### Screening crystals that contain iron for a given maximum instantaneous d-shell moment

The aim here is to find, among 11 crystals that contain iron, one with a maximum instantaneous d-shell moment of 1.84 μB to within 0.10 μB. Each candidate is calculated in turn using PBEsol+DMFT in w2dynamics. The structures used here come from a prior relaxation with r2SCAN. DMFT describes the paramagnet at 600 K.

The maximum lasting d-shell moment of every candidate is already known from earlier calculations. The table below collects these values.

```
candidate                  max. lasting moment of a d shell (μB)
FeCo2Pb (Heusler)                                          2.680
FeGePb (P4_2/mcm)                                          1.880
Al3GaFe2 (C2)                                              0.060
AlGaFe2Co4 (P4/nmm)                                        2.594
In3Fe (P4_2/mnm)                                           0.409
Fe3Pt (Cu3Au type)                                         2.264
Fe2RuSn (F-43m)                                            2.636
SrFeO3 (cubic perovskite)                                  3.703
FeCoRuGe (P3m1)                                            2.723
Ca2Fe2BrClO4 (Cm)                                          4.710
BiFeO3 (R3c)                                               4.685
```

Among crystals that contain iron, earlier results indicate that the maximum lasting d-shell moment and the maximum instantaneous d-shell moment tend to rise together. This is used to guide the choice.

1. The first candidate is AlGaFe2Co4, with a maximum instantaneous d-shell moment of 2.80 μB.
2. With the result above the target, we try FeGePb, whose maximum lasting d-shell moment of 1.880 μB is smaller. Its result is 2.37 μB.
3. Since the result is above the target, the next candidate should have a smaller maximum lasting d-shell moment. We pick In3Fe (0.409 μB), which gives 1.83 μB.

So this crystal is the one sought, found in three runs.